For Li4ZrTiSi2O10 (P4mm), I determine with RPBE calculations in SIESTA the biaxial strain in the (001) plane at which the effective hole mass comes to 1.56 mₑ within 0.01 mₑ. Before these calculations, I relaxed the crystal structures with a different method, PBEsol. Calculations were feasible at -2.4, -1.2, 0, +1.2 and +2.4 % and at no other setting.

My first run, at 0 %, gives 1.61 mₑ.

The value so far exceeds the target. To find the right direction, I make a second run at -2.4 % and find 1.70 mₑ.

A straight line through the last two runs reaches the target at about +1.3 %. The nearest available setting is +1.2 %, which gives 1.59 mₑ.

Following a straight line through the last two runs, the target should lie near +2.2 %. The nearest available setting, +2.4 %, gives 1.56 mₑ.

The result agrees with 1.56 mₑ within the tolerance, which concluded the search. In total I made four runs.